We search for the biaxial strain in the (10-10) plane that brings the mean nearest-neighbour distance of HfMoN2 (P-6m2) to 2.176 Å, with a tolerance of 0.001 Å. Each run uses PET-MAD-S 1.6 in UPET 0.3.1. Only the settings -2.25, -1.5, -0.75 and 0 % are available for runs.

Starting at 0 % gives 2.190 Å. It is known that stretching a crystal usually moves its atoms apart. The value so far is too high, so the next run uses −1.5 %, with a result of 2.176 Å. The value is close enough to the target, so the search ends after two runs.